Screening crystals with the rock-salt structure for a target entropy at 298 K

Which of 15 crystals with the rock-salt structure has an entropy at 298 K within 1.0 J/(K·mol of atoms) of 27.6 J/(K·mol of atoms)? Candidates are calculated one by one with PET-OMAD-S in UPET 0.3.1.

For each candidate, the mean nearest-neighbour distance from earlier calculations is given below.

| candidate | mean nearest-neighbour distance (Å) |
|---|---|
| ScP | 2.6231 |
| CaTe | 3.1458 |
| SrO | 2.5622 |
| TlI | 3.4362 |
| MgTe | 2.9518 |
| ZrC | 2.3342 |
| YP | 2.8014 |
| NaBr | 2.9668 |
| RbBr | 3.4224 |
| AgBr | 2.8380 |
| GaN | 2.1112 |
| VC | 2.0583 |
| SnTe | 3.1403 |
| PbSe | 3.0522 |
| CdO | 2.3488 |

In earlier results for crystals with the rock-salt structure, the mean nearest-neighbour distance and the entropy at 298 K mostly rise together: a larger mean nearest-neighbour distance comes with a higher entropy at 298 K. This is used to select candidates.

Starting with ScP, the result is 23.5 J/(K·mol of atoms). To bring the value up, YP is calculated next, with a larger mean nearest-neighbour distance of 2.8014 Å. It yields 28.2 J/(K·mol of atoms). This crystal is the one that was looked for, and the search ends here.